**Which strain along [100] under uniaxial stress gives Fe3NiPdPt (Amm2) the wanted mean nearest-neighbour distance**

Finding the strain along [100] under uniaxial stress at which the mean nearest-neighbour distance of Fe3NiPdPt (Amm2) is 2.539 Å, within 0.001 Å, took several SevenNet-0 calculations in SevenNet, which I describe below. Bear in mind that the calculations can be set up at -1.6, -0.8, 0, +0.8 and +1.6 % and at no other settings.

The first setting was +0.8 %, with a result of 2.536 Å. The value so far was too low, and since stretching a crystal usually moves its atoms apart, the next setting had to lie on the side that corrects this. I chose +1.6 %, which gave 2.539 Å. Since this lies within the tolerance, the search was complete after two runs.